A worked search: volume per atom across crystals of four elements

We have 11 crystals of four elements and want one whose volume per atom is 9.67 Å³, give or take 0.70 Å³. The volume per atom is calculated with UPET 0.3.1 at the PET-MAD-S 1.6 level, one crystal at a time. For every candidate we already know the mean atomic mass, as shown in the following table.

```
candidate            mean atomic mass (u)
KSc2AgSe4 (P2/m)                    69.10
AlGa2BN4 (Cm)                       29.16
AuPdSnBi (P3m1)                    157.77
Cs2SrPbF6 (Fm-3m)                   67.46
Ba2MgI2Cl4 (I4/mmm)                 77.17
MgCdW2O6 (R3)                       60.04
CrW2TeO12 (Pm)                      46.20
ScInBN3 (P3m1)                      35.43
RbCdGeAs2 (P-1)                     84.07
CaMgCuS3 (P-62c)                    37.35
Cs2AuPdF6 (Fm-3m)                   68.32
```

We can use earlier results for crystals of four elements here: those with a higher mean atomic mass mostly have a larger volume per atom, so this guides the choice.

1. The search starts with CaMgCuS3, for which we obtain 20.89 Å³.
2. The result is above the target, so the next candidate should have a lower mean atomic mass. We choose AlGa2BN4, with 29.16 u, and get 9.68 Å³.

The result is near enough to 9.67 Å³, and this crystal is the one we wanted.